## A search among crystals of space group P6_3/mmc for a chosen maximum atomic spin moment

Which of 10 crystals of space group P6_3/mmc has a maximum atomic spin moment of 2.747 μB, within 0.100 μB? To find out, I calculated the maximum atomic spin moment of the candidates one at a time with PBE in VASP.

From earlier calculations, the mean nearest-neighbour distance of every candidate is already known. The values are as follows.

| candidate | mean nearest-neighbour distance (Å) |
|---|---|
| MnPbO3 | 2.0888 |
| Ni2Pd | 2.4534 |
| CsCuCl3 | 2.7010 |
| InCoCu | 2.5717 |
| GaRu3 | 2.6713 |
| MgVP2 | 2.4842 |
| Ru2Si | 2.4962 |
| MnGaPt | 2.5959 |
| Fe3Se2S | 2.4270 |
| MnAgO2 | 2.0549 |

Among crystals of space group P6_3/mmc, a larger mean nearest-neighbour distance has mostly gone together with a smaller maximum atomic spin moment in earlier results, and this guided the search. Starting with InCoCu, I obtained a maximum atomic spin moment of 1.271 μB. To bring the value up, the next crystal needed a smaller mean nearest-neighbour distance. I took Fe3Se2S, with 2.4270 Å, and the result was 2.718 μB. This crystal is therefore the one sought, found after two runs.